At which biaxial strain in the (001) plane does the strain normal to the plane of Zr3Ta3Ga4 (Amm2) reach -1.113 %, within 0.100 %? We answer this with a series of PBE calculations in VASP 6.6.1. Because the runs could be performed only at -1.6, -0.8, +0.8 and +1.6 %, the search for the wanted value is restricted to these settings.

The first run, at -0.8 %, gives 0.553 %. The value so far was too high. Because a crystal that is stretched in a plane usually gets thinner across it, the next run used +1.6 %, which gave -1.073 %. This meets the target of -1.113 % within the tolerance, and the search stops.